The aim is the biaxial strain in the (001) plane at which the volume per atom of ZrHfTiGeO8 (I-4) comes to 10.65 Å³, within 0.02 Å³. The runs use PET-MAD-S 1.6+D3(BJ) in UPET. No setting other than 0, +0.8, +1.6 and +2.4 % can be run.

Starting at 0 %, the value is 10.45 Å³. So far the result is too low. Because stretching a crystal usually gives it more volume, the search moves to +0.8 %. The result there is 10.56 Å³. The linear estimate from the last two runs is about +1.45 %. The closest setting available is +1.6 %, which gives 10.66 Å³. The result lies close enough to 10.65 Å³, within the tolerance, and the search is complete.